Determination of the biaxial strain in the (0001) plane at which In5AsP4 (R3m) attains a specified density

For In5AsP4 (R3m), the biaxial strain in the (0001) plane is to be found at which the density equals 4.852 g/cm³ within 0.020 g/cm³. Runs are made with GFN1-xTB in tblite. The available settings are restricted to -3, -1.5, 0, +1.5 and +3 %.

The first run, at 0 %, gives 4.777 g/cm³. The current value being too low, the next setting is taken on the side indicated by the fact that stretching a crystal usually lowers its density. At -1.5 %, 4.862 g/cm³ is found. The target of 4.852 g/cm³ is thus reached within the tolerance, and the search ends here.